**Finding the volume per atom that gives I (bcc) a chosen pressure**

At what volume per atom does the pressure of I (bcc) reach -3.0 GPa, within 0.4 GPa? Calculations with r2SCAN in VASP answer this. Each run must use one of the listed settings. These are 32.106, 33.566, 35.861, 36.484, 37.946, 39.405, 40.863 and 49.996 Å³.

The search begins at 40.863 Å³, with a result of -2.3 GPa.

Our value is too high. Because a smaller volume means a higher pressure, the search moves toward 49.996 Å³. That run gives -3.2 GPa.

Close enough. The target of -3.0 GPa is reached, and the search ends after two runs.